Among 9 silicon-doped crystals, the aim is to find one with a maximum gap near the Fermi level of 4.40 eV, within 0.10 eV, calculating one candidate at a time with r2SCAN in VASP 6.6.1. From earlier calculations, the distance to the site's neighbours is available for every candidate. These values appear in the table that follows.

```
candidate   crystal structure                      defect  mean distance to neighbours (Å)
ZrSn3O8                  Immm  Si-doped, cell of 24 atoms                             1.87
GaPbBO4                  Pnma  Si-doped, cell of 28 atoms                             1.82
AlInP2                  P-4m2  Si-doped, cell of 32 atoms                             2.32
Y2PF3                    Cmmm  Si-doped, cell of 24 atoms                             2.85
Al2GaIn2P5                R3m  Si-doped, cell of 30 atoms                             2.42
MgGeAs2                 I-42d  Si-doped, cell of 32 atoms                             2.36
Al4GaP5                  Imm2  Si-doped, cell of 30 atoms                             2.28
ZrHf3O8                  Amm2  Si-doped, cell of 24 atoms                             1.69
CaAs2O6                 P-31m  Si-doped, cell of 27 atoms                             1.78
```

Earlier results for silicon-doped crystals show that those with a larger distance to the site's neighbours mostly have a smaller maximum gap near the Fermi level. This guides the choice among the candidates.

Starting with Si-doped MgGeAs2, the calculation gives 1.28 eV. To bring the value up, the next candidate is Si-doped ZrHf3O8, whose distance to the site's neighbours is smaller at 1.69 Å. The result is 4.35 eV. With this result inside the tolerance, the search among crystals ends after two runs.